Searching crystals that contain tellurium for a target mean nearest-neighbour distance

The search covers 12 crystals that contain tellurium and looks for a mean nearest-neighbour distance of 2.8045 Å ± 0.0100 Å. Each candidate gets its own MACE-MPA-0+D3(BJ) calculation in MACE.

The mean atomic mass of each candidate, known beforehand, appears below.

| candidate | structure | mean atomic mass (u) |
|---|---|---|
| HgZnTe2 | P-4m2 | 130.3 |
| Mo2TeS3 | P-3m1 | 69.3 |
| Zn4Cd4Te7S | Cm | 102.3 |
| Al8Te3Se3S2 | P3m1 | 56.2 |
| SbAs3Te4Se2 | Pm | 101.5 |
| Mg2Cd4Te3Se3 | P3m1 | 93.2 |
| Sb4Te3S3 | P2/m | 96.6 |
| ZrSiTe | P4/nmm | 82.3 |
| Bi3Sb3Te6SeS2 | Cm | 126.7 |
| Cd4Hg4Te3Se4S | Imm2 | 123.9 |
| Sc3SbTe4Se2 | Pm | 92.5 |
| CdHg2Te3 | P3m1 | 149.4 |

Earlier results on crystals that contain tellurium guide the selection. Where the mean atomic mass is higher, the mean nearest-neighbour distance is mostly larger as well.

The search begins with ZrSiTe, whose mean nearest-neighbour distance is 2.7809 Å. Since the value is too low, we choose Sc3SbTe4Se2, whose mean atomic mass is higher at 92.5 u. Its result is 2.8051 Å. This crystal meets the target of 2.8045 Å. The search ends after two runs.